Adjusting the biaxial strain in the (110) plane to set the density of Rh (fcc)

The aim was to find the biaxial strain in the (110) plane that brings the density of Rh (fcc) to 12.84 g/cm³, within a tolerance of 0.03 g/cm³, on the basis of HSE06 calculations carried out in the unnamed code. Runs can be carried out only at -2, -1, 0, +1 and +2 %, with no intermediate settings.

The first run, at −2 %, gives 12.99 g/cm³.

With the current value too high, the choice of the next setting follows from the fact that stretching a crystal usually lowers its density. Accordingly, 0 % is calculated next and yields 12.66 g/cm³.

According to a linear estimate from the last two runs, the target is reached at about −1.1 %. At −1 %, the closest available setting, we find 12.83 g/cm³.

Since this is within the tolerance, the search is complete after three runs.